Finding the strain along [1-100] under uniaxial stress that gives Ga3InP4 (R3m) a chosen uniaxial stress

In this part I wanted to find out at which strain along [1-100] under uniaxial stress the uniaxial stress of Ga3InP4 (R3m) reaches -2.4 GPa, within 0.3 GPa. To answer this I ran calculations with PET-OMat-S in UPET 0.3.1. The settings available to me were -2.4, -1.2, +1.2 and +2.4 %, and no others.

For a starting point I chose +2.4 %. This gave 2.6 GPa. The value so far was too high. Since more stretching needs more tensile stress, I moved to -1.2 %, which gave -1.3 GPa.

The straight line through the two most recent points meets the target at about -2.2 %, so I chose -2.4 % as the nearest possible setting. This gave -2.6 GPa. Because this result is within the tolerance of the target, I did not need any further runs.